Search among crystals of space group Cmcm for a set maximum zone-centre phonon frequency without LO shift

Target: a maximum zone-centre phonon frequency without LO shift of 272.23 cm⁻¹, within 20.00 cm⁻¹, for one of 9 crystals of space group Cmcm. Calculations are done one at a time with LDA in SIESTA 5.4.2.

Earlier calculations give the mean nearest-neighbour distance of each candidate:

```
candidate  mean nearest-neighbour distance (Å)
SnSe                                      2.74
In                                        3.23
BaBiClO2                                  2.50
SiGe3                                     2.40
Li2RuSb2                                  2.72
PbSe                                      2.84
BaGe                                      2.99
YGe                                       2.78
PbBiClO2                                  2.48
```

For crystals of space group Cmcm, earlier results link a larger mean nearest-neighbour distance with a lower maximum zone-centre phonon frequency without LO shift in most cases. Candidates are picked with this in mind.

Starting with Li2RuSb2, the maximum zone-centre phonon frequency without LO shift comes out at 336.58 cm⁻¹. To bring the value down, PbSe is chosen (mean nearest-neighbour distance 2.84 Å, larger). Result: 143.94 cm⁻¹. Drawing a straight line through the two latest points gives a mean nearest-neighbour distance of roughly 2.76 Å. SnSe, with 2.74 Å, is nearest and yields 167.93 cm⁻¹. Stopping here. Between 2.72 Å and 2.74 Å is where the mean nearest-neighbour distance of the wanted crystal should be, judging by the results and the search rule, yet every remaining candidate falls outside that range. Li2RuSb2 came closest, with 336.58 cm⁻¹. The target was 272.23 cm⁻¹.